## Finding the pressure that gives Ga2In2Te3Se (Fmm2) a chosen volume per atom

The aim is to find the pressure for which Ga2In2Te3Se (Fmm2) has a volume per atom of 26.1 Å³, with a tolerance of 0.3 Å³. Each run is a calculation with PBE in VASP. Calculations are available only at the following settings: 0, 1.5, 3, 4.5 and 6 GPa.

We start at 0 GPa, which gives 30.3 Å³. Given that the value is too high and that pressure lowers the volume per atom, the appropriate next setting is 3 GPa. It yields 27.2 Å³. Drawing a straight line through the last two results, we expect the target at about 4.1 GPa. The run at 4.5 GPa, the nearest setting we can use, gives 26.2 Å³. This meets the target within the tolerance. In total the search took three runs.

All runs mentioned above appear in the table below, listed in the order in which they were made.

```
pressure (GPa),volume per atom (Å³)
0,30.3
3,27.2
4.5,26.2
```